### Which biaxial strain in the (100) plane gives the target volume per atom in Hf4CN3 (Cmmm)

For Hf4CN3 (Cmmm), the volume per atom is to be brought to 12.08 Å³ within 0.03 Å³ by choosing the biaxial strain in the (100) plane. Runs use r2SCAN in VASP. No setting other than 0, +1, +2 and +3 % can be run.

Starting at 0 %, the value comes out at 11.73 Å³. So far the result is too low. It is known that stretching a crystal usually gives it more volume. The search therefore moves to +1 %, which gives 11.89 Å³. The last two runs, joined by a straight line, point to about +2.2 %. The run is made at +2 %, the nearest setting, and gives 12.06 Å³. That is within the tolerance, so the search ends here.